Among 11 crystals of space group Fmm2 that contain carbon, one is to be found whose Young's modulus equals 64 GPa within a tolerance of 10 GPa. The candidates are calculated one after another, with MACE-MPA-0 in MACE.

The volume per atom of each candidate is known from earlier calculations and is listed in the table below.

```
candidate   volume per atom (Å³)
Si2GeSn2C3                 15.69
Si2Ge3Pb2C                 22.71
Nb4C3N                     11.57
Ta2V2CN3                   10.06
Ta2V2C3N                   10.36
Si2GePb2C3                 16.59
Si2Ge3Sn2C                 21.42
Ti2W2C3N                   10.31
Nb4CN3                     11.08
TaNb7C8                    11.76
Ta2W2CN3                   10.42
```

The selection is guided by earlier results for crystals of space group Fmm2 that contain carbon, in which a larger volume per atom mostly accompanies a lower Young's modulus.

The search is begun with Si2GePb2C3, for which 94 GPa is obtained.

The value lies above the target. A candidate with a larger volume per atom is therefore needed, and Si2Ge3Sn2C, with 21.42 Å³, is calculated, giving 57 GPa.

For Si2Ge3Sn2C, a value of 57 GPa is found, which meets the target. The search is therefore complete after two runs.